At which shear strain between [001] and [010] does the band gap of Pb3SeS2 (C2/m) come to 0.210 eV, within 0.010 eV? This is answered by PBE calculations carried out in Quantum ESPRESSO 7.5. Calculations can be carried out only at 0, +1.5, +3 and +4.5 %.

A first run is made at 0 %, giving 0.449 eV. With the end of the range already tried and found too high, the remaining settings all lay on one side. Of these, +1.5 % was chosen next. It gave 0.388 eV. The last step went the right way but not far enough, so +3 % is tried next. It gives 0.297 eV. A straight line through the last two runs reaches the target at about +4.4 %. The nearest available setting is +4.5 %, which gives 0.205 eV. Since the target is reached within the tolerance, the search is complete.